The task is to find, among 11 crystals that contain scandium, a crystal whose Debye temperature is 733 K within 20 K. I run PET-OMat-S in UPET 0.3.1 for one candidate after another.

I list the known mean atomic mass for each candidate here.

| candidate | mean atomic mass (u) |
|---|---|
| Sc2HfN3 (P-3m1) | 51.7 |
| YSc2Al2N5 (R3m) | 30.3 |
| ScZrN2 (Pmmn) | 41.0 |
| LiScTe2 (R-3m) | 76.8 |
| Sc2AlInN4 (P2/m) | 36.0 |
| YScInN3 (C2/m) | 48.5 |
| Sc2Al3InN6 (Cm) | 30.8 |
| Sc2AlGaN4 (Pmmm) | 30.3 |
| ScNbGe2 (Amm2) | 70.8 |
| Sc2Al3GaN6 (C2/m) | 27.1 |
| ScTaSn2 (Pmn2_1) | 115.8 |

For crystals that contain scandium, a higher mean atomic mass has mostly gone with a lower Debye temperature in earlier results, and this guides my choice.

For Sc2AlGaN4, the first candidate, I get a Debye temperature of 829 K. Too high. The next candidate should have a higher mean atomic mass, so I pick ScZrN2 (41.0 u), which gives 741 K. The result for ScZrN2 is 741 K, which meets the target. I stop here after two runs.